To determine the biaxial strain in the (001) plane that gives Zr3TiO8 (I-42m) a density of 5.41 g/cm³ (within 0.01 g/cm³), I performed calculations with rigid-ion Morse in LAMMPS. The available data are limited to the settings -0.8, 0, +0.8 and +1.6 %.

I started the search at -0.8 %, where the value comes out as 5.63 g/cm³. It is known that stretching a crystal usually lowers its density. With the current value too high, this points me towards 0 %, where the result is 5.55 g/cm³. A linear estimate from the last two results places the target near +1.40 %. I therefore ran at +1.6 %, the closest setting available, which gives 5.41 g/cm³. This meets the target of 5.41 g/cm³ within the tolerance, which concludes the search.

The table below lists all the runs described above, in the order in which I made them.

| strain (%) | density (g/cm³) |
|---|---|
| -0.8 | 5.63 |
| 0 | 5.55 |
| 1.6 | 5.41 |